# Finding the strain along [1-100] under uniaxial stress that gives ZnCdO2 (P3m1) the wanted uniaxial stress

The aim is to locate the strain along [1-100] under uniaxial stress for which ZnCdO2 (P3m1) has a uniaxial stress of −0.4 GPa, accurate to 0.1 GPa, and VASP 6.6.1 calculations at the r2SCAN level serve this purpose. In practice this question can only be addressed at -1, -0.5, +0.5 and +1 %, since these are the only settings at which runs are possible.

Starting at −1 %, one obtains −0.8 GPa. The result so far was too low, and since more stretching needs more tensile stress, the next run used +0.5 %, which gave 0.4 GPa. Drawing a straight line through the last two points suggests roughly −0.50 %, so the run is made at the nearest setting, −0.5 %, which yields −0.4 GPa. As this result falls within the tolerance around the target of −0.4 GPa, the search stopped at this point.